To find the strain along [0001] under uniaxial stress at which Ba2AgAuBi2 (P-6m2) attains a volume per atom of 30.187 Å³, within 0.030 Å³, we performed a series of LDA calculations with GPAW 26.7.0. Since runs are possible only at -3, -2, -1 and 0 %, the answer is restricted to these values.

The first calculation, at 0 %, gives 30.812 Å³. It is known that stretching a crystal usually gives it more volume. As the current result was too high, this pointed to -2 % as the next setting, and the run there gave 30.395 Å³. The straight line defined by the last two results crosses the target at approximately -3.0 %, so the next run was made at -3 %, the nearest available setting. It yields 30.192 Å³. The calculation at -3 % gives 30.192 Å³, which satisfies the target of 30.187 Å³. In total, three runs were needed.